Search among crystals of space group P3m1 by estimated Vickers hardness

This section searches 10 crystals of space group P3m1 for one with an estimated Vickers hardness of 5.61 GPa, within 0.30 GPa, calculating one candidate at a time with PET-OMAD-S+D3(BJ) in UPET.

Known values of volume per atom, from earlier calculations, are collected in the table below for all candidates.

| candidate | volume per atom (Å³) |
|---|---|
| In2AsP | 25.986 |
| AlGaInP3 | 21.341 |
| AlGeP | 20.687 |
| Ga2AsP | 20.728 |
| AlGaIn4N6 | 13.703 |
| Al2SbAs | 25.094 |
| Ga5In3N8 | 12.663 |
| Si4SnC5 | 11.197 |
| Ga2InSb3 | 29.427 |
| Al2AsP | 21.065 |

In earlier results for crystals of space group P3m1, those with a larger volume per atom were mostly the ones with a lower estimated Vickers hardness. This is used to pick the next candidate.

The first candidate is AlGeP, with an estimated Vickers hardness of 6.33 GPa. With the value above the target, AlGaInP3 is tried next for its larger volume per atom of 21.341 Å³. The result is 5.51 GPa. That is close enough to 5.61 GPa, so the search stops after two runs.